The task is to find which of 12 crystals of space group Cmc2_1 has a band gap of 1.44 eV, within 0.06 eV. The band gap is calculated for one candidate at a time with PBE in GPAW.

The table below lists the mean nearest-neighbour distance of each candidate, taken from earlier calculations.

```json
[
  {"candidate": "Na2GeS3", "mean nearest-neighbour distance (Å)": 2.42},
  {"candidate": "Na2S3", "mean nearest-neighbour distance (Å)": 2.44},
  {"candidate": "MgZnCdS2O", "mean nearest-neighbour distance (Å)": 2.24},
  {"candidate": "Zr3N2O3", "mean nearest-neighbour distance (Å)": 2.08},
  {"candidate": "Cs2TeSe2", "mean nearest-neighbour distance (Å)": 3.03},
  {"candidate": "HfSiTe4", "mean nearest-neighbour distance (Å)": 2.70},
  {"candidate": "Li2S3", "mean nearest-neighbour distance (Å)": 2.27},
  {"candidate": "TaTlO4", "mean nearest-neighbour distance (Å)": 2.04},
  {"candidate": "Al2InAs3", "mean nearest-neighbour distance (Å)": 2.51},
  {"candidate": "K3BiS4", "mean nearest-neighbour distance (Å)": 2.76},
  {"candidate": "Zn3Te2Se", "mean nearest-neighbour distance (Å)": 2.58},
  {"candidate": "Si2P2O", "mean nearest-neighbour distance (Å)": 1.90}
]
```

Earlier results show that for crystals of space group Cmc2_1 the band gap is mostly smaller when the mean nearest-neighbour distance is larger. The choice of candidates follows this trend. K3BiS4 is calculated first. Its band gap is 1.22 eV. Since the value falls short of the target, the search moves to a smaller mean nearest-neighbour distance and takes HfSiTe4 (2.70 Å). Its result is 0.47 eV. The value for HfSiTe4 runs counter to the rule of thumb and moves away from the target. Factors other than the mean nearest-neighbour distance evidently contribute, and further candidates are examined. Since the value falls short of the target, the search moves to a smaller mean nearest-neighbour distance and takes MgZnCdS2O (2.24 Å). Its result is 1.16 eV. Joining the two latest results by a straight line gives a mean nearest-neighbour distance of roughly 2.05 Å for the target. Among those left, TaTlO4, with 2.04 Å, lies nearest. Its result is 0.86 eV. For TaTlO4, the result departs from the target instead of approaching it. This indicates that the mean nearest-neighbour distance does not account for everything. The search continues nonetheless. With the value too low, the next choice is Si2P2O, whose mean nearest-neighbour distance of 1.90 Å is smaller. The calculation gives 1.48 eV. With this result the target of 1.44 eV is met within the tolerance, and the search among the crystals ends here.